### Finding the pressure that gives InCo4Bi (P-6m2) a chosen volume per atom

At which pressure does the volume per atom of InCo4Bi (P-6m2) come to 13.42 Å³? The tolerance is 0.05 Å³. To answer this, I ran PBEsol calculations in GPAW. The calculations can only be done at 0, 3, 6 and 12 GPa.

The search begins at 12 GPa. Here the result is 13.01 Å³. So far the result is too low. Since pressure lowers the volume per atom, the next setting should be 3 GPa. The run with 3 GPa gives 13.70 Å³. Following a straight line through the last two points, the target lies near 6.7 GPa. The next run is therefore at 6 GPa. It gives 13.42 Å³. The target of 13.42 Å³ is met within the tolerance. The search took three runs.